Adjusting biaxial strain in the (001) plane to reach a specified density in CoNiB (Ima2)

For CoNiB (Ima2), the biaxial strain in the (001) plane is varied until the density comes to 8.225 g/cm³, within 0.009 g/cm³. The calculations use MACE-MPA-0 in MACE. Only the settings -1.5, -1, -0.5 and 0 % are available for runs.

The first run, at 0 %, gives 8.147 g/cm³. Value too low. The correction follows from the fact that stretching a crystal usually lowers its density, so −1 % is run next and gives 8.242 g/cm³. The target lies between the results at −1 % and 0 %, so the next run is at −0.5 %. It gives 8.195 g/cm³. The search ends without a match. Interpolating linearly between −1 % and −0.5 % puts 8.225 g/cm³ near −0.82 %, but no available setting lies there. −1 % comes closest, at 8.242 g/cm³.